The aim of this numerical experiment is to find the biaxial strain in the (010) plane at which the band gap of Hf2SiSnO8 (Cmm2) reaches 4.17 eV, within 0.03 eV, using mBJ calculations in VASP 6.6.1. All calculations start from crystal structures that had been relaxed beforehand with PBE. Runs are available at -1.5, -0.75, 0, +0.75 and +1.5 % and at no other setting.

The first run, at 0 %, gives 4.29 eV. The first value is above the target, and to learn which direction to take, we perform a second run at +0.75 %, where the result is 4.15 eV. At +0.75 % the result of 4.15 eV satisfies the target of 4.17 eV, and no further runs are needed. In total, two runs were made. An interpolation between the calculated points indicates that the value would equal 4.17 eV at roughly +0.643 %.